Question: which of 12 crystals that contain tungsten has a formation energy of 0.10 eV/atom, within 0.02 eV/atom? The formation energy is calculated with PET-OMat-S in UPET 0.3.1, one candidate at a time. Earlier calculations give the mean nearest-neighbour distance of each candidate:

```
candidate     structure  mean nearest-neighbour distance (Å)
TaW3Si8            Immm                               2.6380
WMo                Imma                               2.7466
Ir2W        cubic Laves                               2.7001
CoNiPtW            Pmmm                               2.5962
ZrHf2WN4           P2/m                               2.2322
MnW3               R-3m                               2.6970
Hf3Al2W3C4         P3m1                               2.2889
Ti3W5               R32                               2.6114
TaW4N5            P-6m2                               2.2056
WMo              P2_1/m                               2.7448
W7Mo              P-4m2                               2.6111
TaWCN            P4/mmm                               2.1846
```

For crystals that contain tungsten, a larger mean nearest-neighbour distance has mostly gone with a higher formation energy in earlier results, and the choice follows this.

For CoNiPtW, the first candidate, the formation energy is -0.04 eV/atom. Since the value is too low, the next candidate has a larger mean nearest-neighbour distance: MnW3, with 2.6970 Å. Result: 0.10 eV/atom. This matches the target of 0.10 eV/atom, so this crystal is the one sought. The search ends after two runs.